### Dependence of the volume per atom of AlGa3O6 (R3) on biaxial strain in the (10-10) plane

This section finds the biaxial strain in the (10-10) plane giving AlGa3O6 (R3) a volume per atom of 9.429 Å³, within 0.020 Å³, using PBEsol calculations in VASP. The data set contains runs at -1.6, -0.8, 0, +0.8 and +1.6 % and at no other settings.

Starting value: 9.248 Å³ at −1.6 %. The current value is too low. Since stretching a crystal usually gives it more volume, the next setting is −0.8 %, which gives 9.338 Å³. Fitting a straight line to the last two results puts the target near +0.01 %. The run at 0 %, the closest available setting, gives 9.430 Å³. The result matches 9.429 Å³ within the tolerance. The search ends after three runs.